The aim is to find the biaxial strain in the (001) plane at which the in-plane stress of ZnCdCu4Sn2S8 (P-42m) reaches 0.44 GPa, within 0.08 GPa. This is determined by calculations with PBEsol in VASP. No settings other than -1, -0.5, +0.5 and +1 % are accessible to calculation.

A first calculation at -0.5 % gives a value of -0.41 GPa. At this stage the result was too low. It is known that more stretching needs more tensile stress. Accordingly, the search moved to +0.5 %, where the calculated value was 0.39 GPa. As this is within the tolerance of the target value, no further runs were made. The search required two runs.